## Mean nearest-neighbour distance of InGe2SbTe5 (P-3m1) as a function of biaxial strain in the (0001) plane

A target mean nearest-neighbour distance of 2.948 Å, with a tolerance of 0.001 Å, is set for InGe2SbTe5 (P-3m1). The required biaxial strain in the (0001) plane is located by calculations with rev-vdW-DF2 in Quantum ESPRESSO. The available settings are limited to 0, +0.8, +1.6 and +2.4 %.

At 0 %, a value of 2.930 Å is obtained in the first run.

Because stretching a crystal usually moves its atoms apart, and the value so far is too low, the search was moved to +1.6 %. A value of 2.948 Å was found. The tolerance is met, and the search is concluded after two runs.